The search covers 12 crystals that contain selenium. Sought: an effective electron mass of 0.19 mₑ within 0.03 mₑ, calculated with GLLB-SC in GPAW 26.7.0, one candidate per run. All structures had been relaxed with PBE prior to the calculations.

Candidates and their band gap from prior calculations:

```
candidate             band gap (eV)
Y4MgZnSe8 (F-43m)               1.8
Ag6BiSbSe6 (R3)                 1.5
NaLi2TiCuSe4 (P-42m)            2.8
MgZnCd2Te3Se (Pmm2)             1.7
Cd5Te2Se2S (Cm)                 1.1
ZnPbTeSe (R3m)                  1.9
Mg2Cd2Te3Se (Pmm2)              2.3
Ge2SeS (Pmm2)                   0.3
Zn3Be2Te3SeS (Pm)               1.2
Zn8Te3Se3S2 (Pm)                1.1
Zn6Te4SeS (C222)                1.7
Zn5PbSe6 (P3m1)                 1.8
```

For crystals that contain selenium, band gap and effective electron mass have mostly risen together in earlier results: a larger band gap, a larger effective electron mass. Candidates are picked accordingly. The first candidate, Ag6BiSbSe6, gives 0.42 mₑ. A smaller band gap should lower the result. Candidate Zn8Te3Se3S2 (1.1 eV) gives 0.12 mₑ. The last two results, joined by a straight line, place the target near a band gap of 1.2 eV. Of the remaining candidates, Zn3Be2Te3SeS (1.2 eV) is closest. Result 0.18 mₑ. This crystal meets the target within tolerance, found after three runs. End of search.